Our target is a strain normal to the plane of 1.69 % for Ge2Sb2Te5 (Cm), with a tolerance of 0.10 %. The quantity to vary is the biaxial strain in the (001) plane. Calculations are done with SevenNet-l3i5 in SevenNet 0.13.0. Runs are possible only at the settings -2, -1, +1 and +2 %.

Step 1: run at +2 %. The value is -1.24 %. We have a value that is too low. It is known that a crystal that is stretched in a plane usually gets thinner across it. That points the search toward +1 %. With +1 % we obtain -0.67 %. A straight line through the last two runs reaches the target at about -3.1 %. The nearest available setting is -2 %. It gives 1.70 %. The value matches the target within the tolerance. The search is complete after three runs.